At which number of layers does the electron affinity of GaS (P-6m2) come to 3.65 eV, within 0.01 eV? Calculations with HSE06@PBE in GPAW 26.7.0 answer this. The geometries used here come from an earlier relaxation with PBE+D3(BJ). The accessible settings are limited to 1, 2, 3 and 4 layers.

The first run, at 1 layer, gives 3.51 eV. First run at an extreme setting: value too low. Remaining settings are all on one side. Next run: 3 layers, result 3.73 eV. Results at 1 layer and 3 layers bracket the target. The next run is at 2 layers, which lies between them, and gives 3.65 eV. The result meets the target of 3.65 eV within tolerance. The search ends after three runs.